At which biaxial strain in the (001) plane does the density of SrTe (rock salt) come to 4.606 g/cm³, within 0.010 g/cm³? Calculations with r2SCAN, run in VASP, are used to settle this. Runs are possible only at the following settings: -1.6, -0.8, 0, +0.8 and +1.6 %.

The first run, at 0 %, gives 4.731 g/cm³. The value obtained so far is too high. Because stretching a crystal usually lowers its density, the search moves to +1.6 %, which gives 4.603 g/cm³. The result is within the tolerance, so the workflow accepts it and stops the search. An interpolation between the calculated points places the exact value of 4.606 g/cm³ at about +1.562 %.